The question is at which biaxial strain in the (001) plane the electronic permittivity of SrTiO3 (cubic perovskite) comes to 6.326, within 0.004. The runs use LDA in VASP. Calculations can be done at -2, -1, 0, +1 and +2 % and at no other setting.

Run 1 is at 0 %. It gives 6.368. The result lies above the target. A second run at +1 % is needed to find the direction. It gives 6.390. Drawing a straight line through the last two results points to about −1.9 %. The next run is at −2 %, the nearest possible. It gives 6.324. The result is close enough to the target. No further run is needed.